This search looked among 12 crystals that contain iron for one with a volume per atom of 11.926 Å³, within 0.200 Å³, calculating one candidate after another with CHGNet 0.3.0 in the chgnet package. The mean atomic mass of each candidate was already known and is listed below.

| candidate | structure | mean atomic mass (u) |
|---|---|---|
| FeNi4Ru3 | R-3m | 74 |
| Fe3Co2 | R-3m | 57 |
| KFe2As2 | I4/mmm | 60 |
| Fe2NiPt | Pmm2 | 91 |
| Sr3FeIrO6 | R-3c | 55 |
| FeN | rock salt | 35 |
| MnFe2BiO6 | R3 | 47 |
| BaSrFeBiO6 | F-43m | 59 |
| FeGe2 | I4/mcm | 67 |
| CaFe2As2 | I4/mmm | 60 |
| InFeAgPd | F-43m | 96 |
| GaFe3 | Cu3Au type | 59 |

The choice was guided by earlier results for crystals that contain iron, in which a higher mean atomic mass mostly went with a larger volume per atom. For BaSrFeBiO6, the first candidate, the volume per atom came out as 14.330 Å³. Since the value exceeded the target, MnFe2BiO6, with its lower mean atomic mass of 47 u, was taken next, giving 11.981 Å³. This one fell within the tolerance and was taken as the result of the search for 11.926 Å³.